## Searching crystals of space group R3m for a wanted volume per atom

Which of 15 crystals of space group R3m has a volume per atom of 15.923 Å³, within 0.700 Å³? We calculate the volume per atom for one candidate at a time with MACE-MPA-0 in MACE 0.3.16. We already know the mean atomic mass of each candidate, collected in the table below.

```
candidate,mean atomic mass (u)
CoNi2Ru2Si10,43.95
SnPbSeS,109.24
Co2Ni2RuSi10,41.14
MgAl3GaCuO8,26.18
ZnAl3GaCdO8,32.60
ZnSnTeC,80.93
ZnInAuO4,63.02
ZnSe,72.18
MgCd4O5,55.39
AlSbP2,52.67
TiSnPb2O6,67.70
Zr3Sn2Pb5O15,71.48
GaInSbAs,95.31
In5P4N,71.20
NaAgO,48.95
```

Looking at earlier results for crystals of space group R3m, a higher mean atomic mass usually comes with a larger volume per atom. The search makes use of this.

Our first calculation, for ZnSe, yields 23.766 Å³.

The last result is too high, which points to a crystal with a lower mean atomic mass. For CoNi2Ru2Si10, with 43.95 u, we get 14.030 Å³.

A linear estimate from the last two results points to a mean atomic mass near 49.44 u. The nearest remaining candidate is NaAgO, at 48.95 u, which yields 16.067 Å³.

This is the crystal we were looking for, so the search stops here.